Finding the biaxial strain in the (0001) plane at which Ga5As2P3 (R3m) has the required band gap

Calculations with PBE in VASP serve to determine the biaxial strain in the (0001) plane at which Ga5As2P3 (R3m) reaches a band gap of 0.898 eV, within 0.005 eV. The accessible settings are limited to -2.25, -1.5, -0.75 and 0 %, and no intermediate values can be run.

The search starts at 0 %, which gives 0.793 eV. With the first run at the end of the available range and its result too low, all remaining candidates lie on one side. -0.75 % is tried next and gives 0.844 eV. Drawing a straight line through the last two results points to about -1.54 %. At -1.5 %, the nearest setting available, the result is 0.882 eV. Right direction, but not far enough yet. At -2.25 %, further along, the result is 0.901 eV. This is within the tolerance of the target, and the search ends.